To find which of 10 crystals that contain strontium reaches a volume per atom of 22.0 Å³ within 0.7 Å³, the candidates are calculated in turn with PBEsol in VASP. Each candidate's mean atomic mass is already known. The table below lists these values.

| candidate | structure | mean atomic mass (u) |
|---|---|---|
| SrS2 | Immm | 50.6 |
| Sr2NiSeO6 | I4/m | 40.9 |
| Sr2I2O | Cmmm | 89.0 |
| BaSrTe2 | P4/mmm | 120.0 |
| Sr3Zn6Sb3As2P | P31m | 80.1 |
| SrZnPF | P4/nmm | 50.7 |
| Sr2HfSnO6 | Fm-3m | 56.8 |
| Sr2HfTaO6 | C2/m | 63.1 |
| Sr10Si3Ge3 | F222 | 73.6 |
| SrBrF | P6_3/mmc | 62.2 |

For crystals that contain strontium, earlier results indicate that the volume per atom is mostly larger where the mean atomic mass is higher. The search uses this to decide which candidate to try.

Starting with Sr2HfSnO6, the calculated volume per atom is 13.6 Å³. The last result falls short of the target, so Sr3Zn6Sb3As2P is calculated next, with a higher mean atomic mass of 80.1 u. It gives 23.8 Å³. By a straight line through the two latest results, the target lies near a mean atomic mass of 76.0 u. So next is Sr10Si3Ge3, at 73.6 u: 31.4 Å³. The value for Sr10Si3Ge3 went in the wrong direction, despite what the mean atomic mass suggested. The mean atomic mass alone does not fix the result, so the search carries on. Since the value is too high, a candidate with a lower mean atomic mass is chosen next. This is SrBrF, whose mean atomic mass is 62.2 u, and its result is 22.3 Å³. This crystal is the one that was looked for, so the search ends here.